### AlGaIn2S6 (P-6m2): the pressure required for a prescribed lattice parameter c

To determine at which pressure the lattice parameter c of AlGaIn2S6 (P-6m2) comes to 15.1560 Å (within 0.0060 Å), we performed a series of PBEsol calculations with GPAW 26.7.0. Runs can be carried out only at 0, 0.5, 1 and 2 GPa, with no intermediate settings.

A first calculation at 0 GPa gives a value of 15.2740 Å.

With the current value too high, the choice of the next setting follows from the fact that pressure usually shortens the lattice parameters. Accordingly, 1 GPa is calculated next and yields 15.2148 Å.

A straight line through the last two runs reaches the target at about 1.99 GPa. The nearest available setting is 2 GPa, which gives 15.1593 Å.

This value is within the tolerance, so the search ends after three runs.

Each of the runs mentioned above appears in the table below, which preserves the order of execution.

| pressure (GPa) | c (Å) |
|---|---|
| 0 | 15.2740 |
| 1 | 15.2148 |
| 2 | 15.1593 |